At which biaxial strain in the (001) plane does the volume per atom of Al2Ga3Sb4As (Cm) reach 27.391 Å³, within 0.070 Å³? Calculations with PBEsol in VASP are used to answer this. Calculations are available at -3, -2, -1 and 0 % and at no other settings.

We begin at 0 %, where the calculation yields 27.596 Å³. So far the result is too high. It is known that stretching a crystal usually gives it more volume, and this points the search toward -2 %. The value there is 26.928 Å³.

A straight line through the last two runs reaches the target at about -0.6 %. The nearest available setting is -1 %, which gives 27.262 Å³. For the target of 27.391 Å³, the search ends without a match. The adjacent settings -1 % and 0 % fall on either side of it, neither within the tolerance. Closest is -1 %, at 27.262 Å³, and a straight line between the two results meets the target near -0.6 %.